Using r2SCAN+rVV10 in the unnamed plane-wave code, we look for the share of Al replaced by Pb that brings the distance to the site's neighbours of Al4CO4 (Cmc2_1) to 2.276 Å, within 0.008 Å. Any answer must be taken from the settings that can actually be run, which are 0, 3.12, 6.25 and 12.5 %.

The search begins with a run at 3.12 %, giving 2.254 Å.

That is too low, and a single run does not show which way to go, so a second run is made at 12.5 %. It gives 2.310 Å.

A straight line through the last two runs reaches the target at about 6.8 %. The nearest available setting is 6.25 %, which gives 2.275 Å.

This meets the target of 2.276 Å within the tolerance, so no further runs are needed.